The volume per atom of Ta (bcc) depends on the pressure, and the task is to find the setting at which it equals 17.66 Å³ within 0.02 Å³. All calculations use PBEsol in the unnamed code. Only the settings 0, 1.5, 3 and 4.5 GPa are available for the runs.

The search begins at 4.5 GPa, where the result is 17.31 Å³. So far the value is too low. Since pressure lowers the volume per atom, the next setting should lie on the side that corrects this, and 1.5 GPa was chosen. It gave 17.54 Å³. A linear estimate from the last two points puts the target at roughly -0.1 GPa. The next run is therefore made at 0 GPa, the nearest available setting, and gives 17.67 Å³. The value now agrees with the target of 17.66 Å³ within the tolerance, and the search is complete after three runs.